This work finds, by WC calculations with GPAW, the biaxial strain in the (110) plane for which the mean nearest-neighbour distance of AlP (zinc blende) equals 2.3569 Å to within 0.0020 Å. Runs are available at -1.6, -0.8, 0, +0.8 and +1.6 % and at no intermediate values.

The first run, at 0 %, gives 2.3698 Å.

The value so far is too high. Since stretching a crystal usually moves its atoms apart, the next run uses −1.6 % and gives 2.3461 Å.

A straight line through the last two runs reaches the target near −0.87 %. The nearest available setting, −0.8 %, gives 2.3577 Å.

This lies within the tolerance of the target, so the search ends after three runs.

In order of execution, the calculations discussed above are as follows.

```
strain (%),mean nearest-neighbour distance (Å)
0,2.3698
-1.6,2.3461
-0.8,2.3577
```